## Band gap of MgSiO3 (R-3) as a function of biaxial strain in the (0001) plane

For MgSiO3 (R-3), the biaxial strain in the (0001) plane is varied until the band gap lies within 0.03 eV of 8.62 eV. The band gap at each setting is calculated with G0W0@PBEsol in VASP. The geometries come from a prior relaxation with PBE. Runs are available only at -3, -2, -1 and 0 %.

Run 1 at 0 %: 8.34 eV. With the first run at an end of the range and its result too low, the remaining candidates lie on one side. -2 % is run next and gives 8.81 eV. From the last two runs, a straight line places the target at roughly -1.2 %, so the nearest available setting, -1 %, is run next and gives 8.60 eV. The search is complete after three runs, since this value is within the tolerance.

All runs are collected in the following table, in the order of calculation.

```
strain (%)  band gap (eV)
0                    8.34
-2                   8.81
-1                   8.60
```